The question is which of 15 films with (11-20) faces has a surface energy of 2.363 J/m², within 0.100 J/m². The surface energy is calculated for one candidate at a time with LDA in VASP. For reference, mean nearest-neighbour distance is listed below for all candidates, taken from calculations made earlier.

| candidate | crystal structure | film | mean nearest-neighbour distance (Å) |
|---|---|---|---|
| LuScO3(11-20) | P3m1 | 5.1 Å | 2.003 |
| NaSnP(11-20) | P6_3mc | 7.7 Å | 2.617 |
| MgZn2O3(11-20) | P3m1 | 6.4 Å | 1.882 |
| SnPbSb2(11-20) | R3m | 8.3 Å | 2.886 |
| ZnS(11-20) | R3m | 3.7 Å | 2.216 |
| ZrHfNi2Sn2(11-20) | R3m | 6.4 Å | 2.536 |
| In3As2N(11-20) | P3m1 | 6.0 Å | 2.353 |
| B3SbAsP(11-20) | P3m1 | 5.1 Å | 1.990 |
| Ti2CN(11-20) | R-3m | 6.0 Å | 1.988 |
| RbLiO(11-20) | P6_3/mmc | 5.1 Å | 2.088 |
| Al4CuRu(11-20) | R-3m | 6.1 Å | 2.442 |
| SrAgAs(11-20) | P6_3/mmc | 6.7 Å | 2.712 |
| GaAlN2(11-20) | P3m1 | 9.4 Å | 1.852 |
| AgAuSeS(11-20) | R3m | 8.0 Å | 2.377 |
| TaNbN2(11-20) | P-6m2 | 4.4 Å | 2.086 |

Among films with (11-20) faces, a larger mean nearest-neighbour distance has mostly been found together with a lower surface energy in earlier results. The choice of the next candidate was guided by this. The search is started with B3SbAsP(11-20). Its surface energy is found to be 1.566 J/m². Since the value is too low, a smaller mean nearest-neighbour distance is looked for. GaAlN2(11-20) (1.852 Å) is chosen and gives 2.335 J/m². Since the result lies within the tolerance of the target, the search among the crystals is ended here, after two runs.